## Matching a desired maximum zone-centre phonon frequency without LO shift within a set of crystals of three elements

Which of 12 crystals of three elements reaches a maximum zone-centre phonon frequency without LO shift of 232.8 cm⁻¹, within 20.0 cm⁻¹? To answer this, I computed the maximum zone-centre phonon frequency without LO shift of one candidate at a time with r2SCAN+D3(BJ) in the unnamed code. The table below gives the known mean atomic mass of every candidate.

```
candidate     structure  mean atomic mass (u)
Ba2GeO4          I4/mmm                    59
ZrPtSi             Pnma                   105
Cs2SiF6           Fm-3m                    45
GaInTe3          Cmc2_1                   113
HfSiO4         I4_1/amd                    45
TiAlRu2          P4/mmm                    69
ScAuO2             R-3m                    68
MgHgBi     half-Heusler                   145
SbTeI              P3m1                   125
GaCuO2         P6_3/mmc                    41
BiTeBr             Pnma                   139
Sc2InN3           P-3m1                    41
```

Within crystals of three elements, earlier calculations show that the maximum zone-centre phonon frequency without LO shift mostly moves against the mean atomic mass, such that a higher mean atomic mass means a lower maximum zone-centre phonon frequency without LO shift. The search followed this trend.

I began with TiAlRu2 and found a maximum zone-centre phonon frequency without LO shift of 378.1 cm⁻¹. The result lies above the target, which calls for a higher mean atomic mass. I took ZrPtSi, at 105 u, and its calculation gave 390.9 cm⁻¹. With ZrPtSi, the value went the wrong way, despite the rule of thumb. I conclude that the mean atomic mass is not all that counts, and I continued with the remaining candidates. With the result too high, I selected BiTeBr, which has a higher mean atomic mass of 139 u. It yielded 153.9 cm⁻¹. A linear estimate from the last two results places the target near a mean atomic mass of 128 u. The nearest remaining candidate is SbTeI, with 125 u, which gave 180.7 cm⁻¹. The value falls short of the target. I therefore chose a candidate with a lower mean atomic mass, namely GaInTe3 (113 u), and obtained 230.8 cm⁻¹. I find that GaInTe3 satisfies the target with 230.8 cm⁻¹, reached after five runs in total.